How to find the share of As replaced by P that gives LaPd2As2 (I4/mmm) a wanted lattice parameter b

We want to find the share of As replaced by P at which LaPd2As2 (I4/mmm) has a lattice parameter b of 6.022 Å, allowing 0.009 Å either way. Each run is a calculation with LDA in Quantum ESPRESSO. Runs are available at 0, 25, 50, 75 and 100 % and at no other settings.

We start at 50 % and get 5.915 Å.
We are below the target, so we need a second point to see the trend. At 0 % we get 6.019 Å.
That is within the tolerance, and no further runs are needed.